The question for this part of the work was at what biaxial strain in the (010) plane the maximum zone-centre phonon frequency without LO shift of TiGeO4 (Cmmm) comes to 784.32 cm⁻¹, within 1.00 cm⁻¹. We answered it with PBEsol calculations in VASP 6.6.1. Our runs are restricted to -0.5, 0, +0.5 and +1 %, which means any answer must come from among these points.

Our starting point was 0 %, where the calculation gave 798.83 cm⁻¹. That was higher than wanted, but one run could not show which way to go, so we probed at +0.5 % as well and found 790.85 cm⁻¹. The last two runs, joined by a straight line, point to about +0.91 %. At +1 %, the nearest setting we could use, the calculation gave 783.64 cm⁻¹. The result matches the target of 784.32 cm⁻¹ within the tolerance, and with three runs made the search was finished.

The table below lists all runs described so far, in the order in which they were made.

```
strain (%)  max. phonon at Γ, no LO shift (cm⁻¹)
0                                         798.83
0.5                                       790.85
1                                         783.64
```